Density among crystals that contain arsenic

Which of 13 crystals that contain arsenic has a density of 5.72 g/cm³, within 0.20 g/cm³? Candidates are calculated one by one with LDA in the unnamed plane-wave code.

Available beforehand: mean atomic mass for every candidate.

| candidate | structure | mean atomic mass (u) |
|---|---|---|
| TiAs | P4/mmm | 61.4 |
| AlAs | zinc blende | 51.0 |
| SrFe2As2 | I4/mmm | 69.8 |
| GaInAs2 | R3m | 83.6 |
| Ca2AsI | R-3m | 70.5 |
| ScAs | rock salt | 59.9 |
| BAs | rock salt | 42.9 |
| NbAs | I4_1md | 83.9 |
| As2Se | I4_1/amd | 76.3 |
| SnAs | rock salt | 96.8 |
| BaRh2As2 | I4/mmm | 98.6 |
| RuAs | rock salt | 88.0 |
| BaAg2As2 | I4/mmm | 100.6 |

For crystals that contain arsenic, a higher mean atomic mass has mostly gone with a higher density in earlier results. That trend steers the selection. ScAs is run first and gives 5.18 g/cm³. The result is below target, so SrFe2As2, with a higher mean atomic mass of 69.8 u, is next. It gives 6.89 g/cm³. From a linear estimate, the target lies at a mean atomic mass of about 63.0 u. TiAs has 61.4 u and yields 5.62 g/cm³. This crystal is the one the search was looking for.